Matching a target ionisation energy within films that contain indium

Candidates from 11 films that contain indium are calculated one by one with PBE in Quantum ESPRESSO until one has an ionisation energy of 6.7 eV within 0.1 eV.

The table lists the band gap of each candidate from previous calculations.

| candidate | crystal structure | film | band gap (eV) |
|---|---|---|---|
| Al2GaIn2As5(11-20) | R3m | 6.3 Å | 0.5 |
| Ga4InSb2As3(010) | Imm2 | 8.5 Å | 0.4 |
| InAs(110) | zinc blende | 6.6 Å | 0.5 |
| AgInTe2(11-20) | R3m | 4.7 Å | 1.5 |
| In3SbAsP(100) | – | 9 Å, As at the surface | 0.6 |
| In2Se3(100) | Imm2 | 6.2 Å | 1.4 |
| NbInO4(001) | P2/c | 10.4 Å | 2.5 |
| GaInO3(0001) | R-3 | 14.3 Å | 1.6 |
| Ga2InN3(010) | Cm | 5.0 Å | 0.6 |
| AlInO3(11-20) | R3c | 5.2 Å | 1.5 |
| GaInAsP(11-20) | R3m | 10.4 Å | 1.0 |

Among films that contain indium, a larger band gap has mostly gone with a higher ionisation energy in earlier results. The choice is guided by this.

For the first candidate, Al2GaIn2As5(11-20), the ionisation energy is 5.1 eV. This is too low, so a crystal with a larger band gap follows: AgInTe2(11-20) (1.5 eV), which gives 5.4 eV. The value falls short of the target, so NbInO4(001), with a larger band gap of 2.5 eV, comes next and gives 6.7 eV. The search therefore ends here, with this crystal as the one sought.